The question here is at which number of layers the band gap of Ge2CO2 (I-4m2) comes within 0.01 eV of 3.86 eV. I answered it with PBE0@PBE calculations in GPAW. I had relaxed the crystal structures with r2SCAN+D3(BJ) before these calculations. My runs can be set up at 1, 2, 3 and 5 layers and nowhere else.

My first run was at 2 layers, and the result is 3.73 eV. The value is too low. With a single run the direction is not yet clear, so I tried 3 layers next, which gives 3.67 eV. Wrong direction. On the other side, at 1 layer, the result is 3.86 eV. With this result the search is finished, after three runs in total.

The runs described above are listed below in chronological order.

| layers | band gap (eV) |
|---|---|
| 2 | 3.73 |
| 3 | 3.67 |
| 1 | 3.86 |